Density across crystals that contain gallium: searching for a target value

The question is which of 11 crystals that contain gallium has a density of 5.043 g/cm³, within 0.080 g/cm³. The density is calculated with PBE in VASP, one candidate at a time. The mean atomic mass is already known for every candidate, as listed below.

```json
[
  {"candidate": "AlGaIn2Sb4", "structure": "P3m1", "mean atomic mass (u)": 102},
  {"candidate": "GaFeNiPt", "structure": "F-43m", "mean atomic mass (u)": 95},
  {"candidate": "GaInAg2Te4", "structure": "Aem2", "mean atomic mass (u)": 114},
  {"candidate": "Ga2B2SbN3", "structure": "Amm2", "mean atomic mass (u)": 41},
  {"candidate": "VGaSb4Se10", "structure": "Cm", "mean atomic mass (u)": 87},
  {"candidate": "AlGa4In2AuSb8", "structure": "Cm", "mean atomic mass (u)": 107},
  {"candidate": "AlGa3P4", "structure": "Pmm2", "mean atomic mass (u)": 45},
  {"candidate": "Sc2GaInO6", "structure": "R3", "mean atomic mass (u)": 37},
  {"candidate": "AlGaIn2As3P", "structure": "Pmm2", "mean atomic mass (u)": 73},
  {"candidate": "Ga2InAs3", "structure": "I-4m2", "mean atomic mass (u)": 80},
  {"candidate": "Ga2In2AsP3", "structure": "R3m", "mean atomic mass (u)": 67}
]
```

Earlier results for crystals that contain gallium show that those with a higher mean atomic mass mostly have a higher density. That is a useful guide when choosing the next candidate. I started with AlGa4In2AuSb8, which gives 5.603 g/cm³. To bring the value down, the next candidate needs a lower mean atomic mass. That is AlGaIn2Sb4, with 102 u, which gives 5.079 g/cm³. So this crystal is the one, found after two runs.